Matching a desired surface energy across films that contain indium

We seek, among 14 films that contain indium, a crystal whose surface energy equals 0.68 J/m² to within 0.06 J/m², calculating the surface energy of each candidate in turn with UPET 0.3.1 using PET-OMat-S.

The mean nearest-neighbour distance of each candidate is known from earlier calculations and is listed in the following table.

| candidate | crystal structure | film | mean nearest-neighbour distance (Å) |
|---|---|---|---|
| In3SbAs2(11-20) | P3m1 | 8.8 Å | 2.698 |
| AlGaIn3P5(010) | Cm | 8.1 Å | 2.426 |
| TiNbInC(11-20) | P-6m2 | 6.3 Å | 2.295 |
| MgIn3(111) | Cu3Au type | 5.4 Å | 3.246 |
| GaInS3(010) | Cm | 3.8 Å | 2.252 |
| InNi2Bi(100) | Pmn2_1 | 4.0 Å | 2.519 |
| AlInAsP(11-20) | P3m1 | 6.1 Å | 2.428 |
| AlGaInP3(010) | Imm2 | 5.9 Å | 2.409 |
| GaIn2Sb3(100) | Imm2 | 4.5 Å | 2.722 |
| NaYInAg(110) | P4mm | 7.7 Å | 3.111 |
| Al2InAs3(010) | Imm2 | 12.4 Å | 2.494 |
| ScInN2(11-20) | R-3m | 8.2 Å | 2.186 |
| GaIn3As2P2(010) | Cm | 4.2 Å | 2.465 |
| AlIn4As5(010) | Cm | 4.3 Å | 2.554 |

Since earlier results for films that contain indium show that those with a larger mean nearest-neighbour distance mostly have a lower surface energy, the mean nearest-neighbour distance of each candidate offered a guide to where its surface energy would lie.

The first calculation, for AlGaInP3(010), returns 0.77 J/m². The value lies above the target, which points to a candidate whose mean nearest-neighbour distance is larger. For GaIn3As2P2(010), with 2.465 Å, the result is 0.42 J/m². Since the target is undershot, the next candidate is AlGaIn3P5(010), whose mean nearest-neighbour distance is smaller at 2.426 Å, and it returns 0.64 J/m². The crystal thus satisfies the requirement, and the search concluded after three runs.